**Setting the volume per atom of AgAuPdBi (R-3m) by varying the pressure**

To find out at which pressure the volume per atom of AgAuPdBi (R-3m) equals 18.565 Å³ to within 0.100 Å³, a series of PBE calculations was run in VASP 6.6.1. Only the settings 0, 5, 10 and 20 GPa were available for the runs.

I started with a run at 0 GPa, which gives 19.798 Å³. It is known that pressure lowers the volume per atom. As the current value was too high, this pointed towards 5 GPa, and that run returned 18.926 Å³. Because the last step was in the right direction but too small, 10 GPa was tried next, further along, and it gives 18.249 Å³. Neither 5 GPa nor 10 GPa meets the tolerance, although the target of 18.565 Å³ lies between their results and the two settings are neighbours. The closest result is 18.249 Å³, from 10 GPa. Drawing a straight line between both results gives about 7.7 GPa for the target.

To give a complete picture, the runs are set out below in the same order in which they were made.

| pressure (GPa) | volume per atom (Å³) |
|---|---|
| 0 | 19.798 |
| 5 | 18.926 |
| 10 | 18.249 |